We want the share of O replaced by S at which the volume per atom of LaCO (C2/m) reaches 20.72 Å³, within 0.20 Å³. PBEsol calculations in VASP 6.6.1 answer this. We can run the calculation only at 0, 25, 50 and 75 %.

We begin with 0 %. This gives 16.75 Å³. With the first run placed at the extreme end of the range and its result too low, the search could only move in one direction. 50 % was therefore tried next, giving 20.30 Å³.

The value moves toward the target but stops short. We push on to 75 %. This gives 20.84 Å³. That is close enough to 20.72 Å³, and we stop here after three runs.